### Screening crystals that contain copper for a given value of shear modulus

Which of 14 crystals that contain copper has a shear modulus of 31.52 GPa, within 1.00 GPa? The shear modulus is calculated with EAM in LAMMPS, one candidate at a time.

The following table lists the mean nearest-neighbour distance of each candidate, taken from earlier calculations.

```
candidate     structure  mean nearest-neighbour distance (Å)
AlCuAg2            C2/c                               2.7560
Co2CuAg            P3m1                               2.5335
NiCu2Pt            Pmm2                               2.5116
CoCu2Pt             R3m                               2.5541
Cu3AgPt2           Amm2                               2.6225
Al5Cu              Pmmm                               2.7509
NiCu2Ag            P4mm                               2.5749
ZrCu2Pd          P4/mmm                               2.6881
Ti7Al4Cu3          P4mm                               2.7790
Co2Ni3Cu2           R3m                               2.4959
Al9CuAg2         P4/mmm                               2.8191
AlCuAg             P3m1                               2.7158
Fe2Co3Cu2Pt7       P4mm                               2.6085
Co2Cu4PdPt         P4mm                               2.5474
```

Since earlier results for crystals that contain copper show that those with a larger mean nearest-neighbour distance mostly have a lower shear modulus, the mean nearest-neighbour distance of each candidate offered a guide to where its shear modulus would lie.

Co2Cu4PdPt is calculated first. Its shear modulus is 47.20 GPa. The result lies above the target. The next candidate therefore has a larger mean nearest-neighbour distance: ZrCu2Pd, at 2.6881 Å, which gives 34.46 GPa. A straight line through the last two results puts the target at a mean nearest-neighbour distance of about 2.7206 Å. Of the candidates left, AlCuAg comes nearest (2.7158 Å), and it gives 37.21 GPa. The rule of thumb does not hold for AlCuAg, whose result moved away from the target. Other factors besides the mean nearest-neighbour distance play a part, and the search goes on. With the value too high, a candidate with a larger mean nearest-neighbour distance follows. AlCuAg2, whose mean nearest-neighbour distance is 2.7560 Å, gives 38.86 GPa. The result for AlCuAg2 moved away from the target, against the rule of thumb, so the mean nearest-neighbour distance is not all that counts. The search continues. With the value too high, a candidate with a larger mean nearest-neighbour distance follows. Al9CuAg2, whose mean nearest-neighbour distance is 2.8191 Å, gives 31.42 GPa. The search ends here, as this crystal is the one that was looked for.